This search asks at which share of Ag replaced by Sb Ag (fcc) reaches a volume per atom of 24.49 Å³, within 0.50 Å³. UPET with PET-OMat-S supplies the values. The available runs use 0, 25, 50, 75 and 100 %, and nothing lies in between.

We start at 0 % and obtain 17.86 Å³.

The search starts at the end of the available range, but the value there is too low. As a result, every remaining candidate lies on one side, and 50 % comes next. It yields 23.05 Å³.

The last two runs, joined by a straight line, point to about 64 %. At 75 %, the nearest available setting, we find 25.63 Å³.

Between 50 % and 75 %, which sit next to each other among the settings, the result crosses 24.49 Å³. Neither value lies within the tolerance, so the search ends without a match. 75 % gives the nearest result, 25.63 Å³. Interpolating linearly, the target falls at about 64 %.

We now gather the runs described so far into one table, keeping the order in which they are carried out.

```
share replaced (%),volume per atom (Å³)
0,17.86
50,23.05
75,25.63
```